Our target is an ionisation energy of 5.981 eV for SnSe2 (CdI2 type), within 0.009 eV. We vary the number of layers and calculate each setting with PBE+D3 in CP2K. Before these calculations, PBE+D3(BJ) relaxes all crystal structures. At present the workflow accepts just the settings 1, 2, 3 and 5 layers.

The first result is 5.901 eV, at 3 layers. This is too low, and one run does not show which way to go, so we make a second run at 5 layers. It gives 5.804 eV. We moved the wrong way. A run on the other side, at 1 layer, gives 5.983 eV. The result matches 5.981 eV within the tolerance, and the search stops after three runs.

The table below lists all runs described above, in the order in which we made them.

| layers | ionisation energy (eV) |
|---|---|
| 3 | 5.901 |
| 5 | 5.804 |
| 1 | 5.983 |